Which of 12 films that contain silicon has an ionisation energy of 8.5 eV, to within 0.1 eV? Candidates are calculated one after another with LDA in VASP. Relaxation of the crystal structures had been carried out beforehand with r2SCAN.

Previous calculations give the following values of the band gap for the candidates.

| candidate | crystal structure | film | band gap (eV) |
|---|---|---|---|
| SiC(11-20) | wurtzite | 7.7 Å, H-capped | 2.895 |
| Si3Ge4C(11-20) | P3m1 | 3.7 Å | 0.695 |
| MgGa2SiN4(100) | I-42m | 11.4 Å | 0.198 |
| TiSiC2(11-20) | P3m1 | 9.7 Å | 0.890 |
| Si3Sn(100) | P2/m | 17.1 Å, H-capped | 0.282 |
| MgSiN2(11-20) | R-3m | 4.2 Å | 0.500 |
| Si2Ge(010) | Imm2 | 11.7 Å, H-capped | 0.853 |
| SiGe3(11-20) | R3m | 7.9 Å, H-capped | 1.101 |
| SiO2(110) | rutile | 5.9 Å | 4.178 |
| GeSiC2(100) | P-4m2 | 11.0 Å, H-capped | 1.817 |
| Y2Si2O7(010) | P2_1/c | 10.8 Å | 4.010 |
| SrGaSiH(11-20) | P3m1 | 8.3 Å | 0.458 |

In earlier results for films that contain silicon, those with a larger band gap have, for the most part, a higher ionisation energy. The selection of candidates takes this into account. For the first candidate, SiC(11-20), the calculation yields 5.3 eV. Too low. The search turns to SiO2(110), whose band gap of 4.178 eV is larger, and finds 8.4 eV. This crystal therefore meets the target of 8.5 eV within the tolerance and is the one sought.